### Search over shear strain between [0001] and [11-20] for a target minimum direct gap of Al4AsP3 (R3m)

Runs with PBE in ABINIT were carried out on Al4AsP3 (R3m) to find the shear strain between [0001] and [11-20] that gives a minimum direct gap of 2.215 eV, within 0.010 eV. Runs are possible at 0, +1.5, +3 and +4.5 % and at no other settings.

A first run was made at 0 %, giving 2.255 eV.

The first run used an extreme setting and gave too high a value. The search can therefore proceed in one direction only, and +1.5 % is selected next. The result is 2.214 eV.

The result lies within the tolerance of the target, and no further runs are made. In total, two runs were required.